Which of 13 crystals of space group R3m has an effective hole mass of 0.50 mₑ, within 0.03 mₑ? Candidates are calculated one at a time with GLLB-SC in GPAW. The crystal structures had been relaxed with PBE+D3(BJ) before these calculations.

From earlier calculations, the minimum direct gap of each candidate is known. The values are given in the following table.

```
candidate,minimum direct gap (eV)
ZnSiN2,1.853
ZnSnSe2,1.163
MoSe2,1.856
Bi2Te2S,1.195
CaMgPBr,3.963
ScBiTeSe2,2.344
As2Te2S,0.459
CaMgPI,4.034
MoSeS,1.938
YInSe2S,2.813
Bi2Te2Se,0.852
InBiSe3,1.301
Sb2Te2S,0.744
```

For crystals of space group R3m, earlier results indicate that the effective hole mass is mostly larger when the minimum direct gap is larger. This rule guided the next choice.

1. For the first candidate, Bi2Te2Se, the result is 0.12 mₑ.
2. Too low a value calls for a larger minimum direct gap. The next candidate, ScBiTeSe2 with 2.344 eV, gives 0.72 mₑ.
3. A straight line through the last two results puts the target at a minimum direct gap of about 1.797 eV. Of the candidates left, ZnSiN2 comes nearest, with 1.853 eV, and it gives 0.52 mₑ.

The search ends here, as this crystal fits the target. In total, three runs were made.